## Target electron affinity within films that contain tellurium

The question is which of 9 films that contain tellurium reaches an electron affinity of 3.91 eV, within 0.03 eV. Candidates are calculated one after another using HSE06 in VASP 6.6.1. The crystal structures had been relaxed with PBE before these calculations. The candidates, with band gap as known from earlier calculations:

```
candidate          crystal structure   film  band gap (eV)
GeSn2Te2Se(11-20)               P3m1  6.5 Å           0.91
Ge5Te3SeS(010)                    Cm  6.2 Å           1.12
Cd5Te3Se2(010)                    Cm  6.9 Å           2.22
Sn4PbTe5(110)                 I4/mmm  6.4 Å           1.10
GeSnTeSe(11-20)                  R3m  8.5 Å           1.17
Mg5Te2S3(100)                  I-4m2  6.4 Å           2.75
LiInTe2(110)                   I-42d  6.9 Å           2.43
GeTe(11-20)                      R3m  8.4 Å           1.15
Sb2Te2Se(010)                     Cm  8.4 Å           1.43
```

The choice follows earlier results for films that contain tellurium: those with a larger band gap mostly have a smaller electron affinity.

Starting with Mg5Te2S3(100): 2.99 eV.

Since the value is too low, Ge5Te3SeS(010) is tried next for its smaller band gap of 1.12 eV. It gives 4.16 eV.

Following a straight line through the last two results, a band gap of about 1.47 eV should fit. Sb2Te2Se(010), with 1.43 eV, is the nearest remaining and gives 3.89 eV.

That matches the target of 3.91 eV within the tolerance. Search done after three runs.